For GaP (zinc blende), the biaxial strain in the (110) plane is varied until the effective electron mass comes to 0.089 mₑ, within 0.001 mₑ. The calculations use PW91 in GPAW 26.7.0. The choice of setting is restricted to -2, 0, +1 and +2 %.

Starting at 0 % gives 0.094 mₑ. Since one run cannot show the direction, and the value is above the target, the next run is at -2 %. It yields 0.384 mₑ. The last step went in the wrong direction, so the next run is at +1 %, on the other side. It gives 0.087 mₑ. The search ends without a match. Interpolating linearly between 0 % and +1 % puts 0.089 mₑ near +0.7 %, but no available setting lies there. +1 % comes closest, at 0.087 mₑ.